The goal is a minimum direct gap of 1.358 eV, within 0.070 eV, among 10 crystals that contain tin. We calculate candidates one by one with r2SCAN+D3(BJ) in GPAW.

Earlier calculations give the volume per atom for every candidate, as the following table shows.

| candidate | structure | volume per atom (Å³) |
|---|---|---|
| SnI4 | P-43m | 46.71 |
| TiSn3Se4S4 | P-3m1 | 23.59 |
| SiSn3Se4S4 | P-3m1 | 23.26 |
| Rb2SnI4BrCl | I4mm | 38.92 |
| SnO | Pmn2_1 | 19.36 |
| CsSnI2Br | P4/mmm | 44.75 |
| PtSnS4 | C2/m | 21.04 |
| SiSnSe3S | P3m1 | 23.00 |
| SnO2 | P6_3mc | 12.79 |
| ZrSn3Se8 | P-3m1 | 26.09 |

The choice of candidates follows earlier results for crystals that contain tin, in which those with a larger volume per atom mostly show a smaller minimum direct gap.

For SnO2, the first candidate, we get 2.428 eV. Too high, so we pick ZrSn3Se8, with a larger volume per atom of 26.09 Å³, and get 0.506 eV. A straight line through the last two results puts the target at a volume per atom of about 20.19 Å³. Of the crystals left, SnO comes nearest, with 19.36 Å³. It gives 2.345 eV. Fitting a straight line to the last two results gives about 22.97 Å³ for the volume per atom. The closest candidate left is SiSnSe3S (23.00 Å³), which yields 1.338 eV. So this crystal is the one we look for, found after four runs.